## A target estimated Vickers hardness among crystals with the zinc-blende structure

Which of 10 crystals with the zinc-blende structure has an estimated Vickers hardness of 7.1 GPa, within 0.2 GPa? The estimated Vickers hardness is calculated for one candidate at a time, with PBE+D3(BJ) in GPAW 26.7.0. The volume per atom of every candidate is known from earlier calculations. It is listed in the following table.

```
candidate,volume per atom (Å³)
GaAs,23.2
AlP,20.3
GaP,20.7
InP,25.5
AlAs,22.8
GaN,11.9
InAs,28.4
InSb,34.6
GaSb,28.7
AlSb,29.0
```

For crystals with the zinc-blende structure, earlier results link a larger volume per atom with a lower estimated Vickers hardness in most cases. The choice of the next candidate followed this rule. First, InAs is tried. It gives an estimated Vickers hardness of 3.8 GPa. This falls short of the target. AlAs is chosen next, since its volume per atom of 22.8 Å³ is smaller. The result is 6.1 GPa. A straight line through the last two results puts the target at a volume per atom of about 20.4 Å³. Of the remaining candidates, AlP comes nearest, with 20.3 Å³. It gives 7.1 GPa. This crystal is therefore the one sought.